## Search over pressure for the wanted minimum direct gap of KMg4As2P (P4/mmm)

We want the pressure at which the minimum direct gap of KMg4As2P (P4/mmm) comes to 1.14 eV, give or take 0.02 eV, and we are finding it with LDA in GPAW 26.7.0. Before these calculations, we relaxed all structures with HSE06. The available settings are 0, 1, 2, 3 and 4 GPa, and nothing in between can be run.

Starting from 0 GPa, we get 1.33 eV. A value that is too high from the very end of the range narrows things down to one side. Our next run therefore used 2 GPa, and it returned 1.13 eV. That is within the tolerance, so the search ends here after two runs. Between the runs, the value would hit exactly 1.14 eV at roughly 1.90 GPa, going by interpolation.